We want to find the biaxial strain in the (001) plane at which Fe2CoNiB4 (Pm) has a mean nearest-neighbour distance of 1.9666 Å, to within 0.0008 Å. The calculations are done with PBE in the unnamed plane-wave code. No settings other than -2, -1, 0, +1 and +2 % can be used for a run.

The first run, at 0 %, gives 1.9599 Å.

Known from physics: stretching a crystal usually moves its atoms apart. With the current value too low, the search moves to +1 % and obtains 1.9663 Å. The target is reached within the tolerance after two runs, and the search is complete.